We seek the pressure at which the shortest interatomic distance of CdS (zinc blende) equals 2.547 Å to within 0.009 Å. The calculations use PBE as implemented in the unnamed code. Runs are limited to -2, -1, 0, 3, 15, 30, 50, 75 and 100 GPa, and no intermediate settings are available.

We begin at 0 GPa, which gives 2.567 Å. Physically, pressure usually brings the atoms closer together. As the value so far is too high, the next run was made with 15 GPa, which yields 2.414 Å. The last two results define a straight line that meets the target at about 2.0 GPa. At 3 GPa, the nearest setting available, the value is 2.524 Å. No setting meets the tolerance. The target of 2.547 Å lies between the results for the neighbouring settings 0 GPa and 3 GPa, but neither is close enough. The closer of the two is 0 GPa, with 2.567 Å, and a straight line between the two results reaches the target at about 1.4 GPa.